At what strain along [001] under uniaxial stress does the uniaxial stress of SrCu2O2 (I4_1/amd) reach −2.8 GPa, within 0.3 GPa? Calculations with r2SCAN in the unnamed code are used to answer this. The settings open to calculation are restricted to -2, -1, +1 and +2 %.

Starting at +1 %, one obtains 1.3 GPa.

The search has so far produced a value that is too high. Because more stretching needs more tensile stress, it proceeds to −2 %, where the result is −2.9 GPa. The result meets the target within the tolerance, and the search stops here, after two runs.